Using VASP with PBEsol, I searched for the pressure at which the product of resistivity and mean free path of Hf (hcp) comes to 13.42 ×10⁻¹⁶ Ω m², within 0.02 ×10⁻¹⁶ Ω m². Calculations were possible at 0, 1.5, 3 and 4.5 GPa, and at no other settings.

Run 1 at 0 GPa comes out at 13.59 ×10⁻¹⁶ Ω m². First run: an extreme setting, and the value is too high. There is nothing further out in that direction, so the search moves the other way. 1.5 GPa gives 13.47 ×10⁻¹⁶ Ω m². Still short of the target in the right direction, so I continued to 4.5 GPa and got 13.25 ×10⁻¹⁶ Ω m². The results at 1.5 GPa and 4.5 GPa bracket the target. The run at 3 GPa, which lies between them, gives 13.38 ×10⁻¹⁶ Ω m². The target of 13.42 ×10⁻¹⁶ Ω m² lies between the results for 1.5 GPa and 3 GPa, which are neighbouring settings, but neither result is within the tolerance. The closest is 3 GPa, with 13.38 ×10⁻¹⁶ Ω m². A straight line between the two results reaches the target at about 2.3 GPa.

Below is the full list of runs, in the order I made them.

| pressure (GPa) | resistivity × mean free path (×10⁻¹⁶ Ω m²) |
|---|---|
| 0 | 13.59 |
| 1.5 | 13.47 |
| 4.5 | 13.25 |
| 3 | 13.38 |